Using PBEsol in the unnamed plane-wave code, we look for the strain along [1-100] under uniaxial stress that brings the phonon-limited resistivity at 300 K of Ag2F (CdI2 type) to 13.62 μΩ cm, within 0.06 μΩ cm. Only the settings -1, 0, +1 and +2 % are available for runs.

Starting at +2 %, the result is 14.93 μΩ cm. With the first run at the end of the available range and its result too high, the search can only move one way. Next is +1 %, which gives 14.44 μΩ cm. The linear estimate based on the last two results is about −0.7 %, so the next run is at −1 %, the nearest available setting. It gives 13.66 μΩ cm. That is within the tolerance, and the search is complete.

Here is the full list of runs from this section, in the order they were run.

| strain (%) | resistivity from phonons at 300 K (μΩ cm) |
|---|---|
| 2 | 14.93 |
| 1 | 14.44 |
| −1 | 13.66 |